### Tuning the mean nearest-neighbour distance of GaIn3O6 (R3) through the biaxial strain in the (0001) plane

The question here is which biaxial strain in the (0001) plane brings the mean nearest-neighbour distance of GaIn3O6 (R3) to 2.0412 Å within 0.0010 Å, and we address it with PBEsol in VASP 6.6.1. Runs were possible at -1, 0, +1 and +2 % and at no other settings, which limits the question to these points.

The search opens with a run at +2 %, which gives 2.0693 Å.
The value so far was too high. Because stretching a crystal usually moves its atoms apart, the next run used +1 %, which gave 2.0593 Å.
The straight line through the two latest points crosses the target at about -0.8 %, and the nearest available setting, -1 %, yields 2.0406 Å.
This lies within the tolerance, so the search ends here.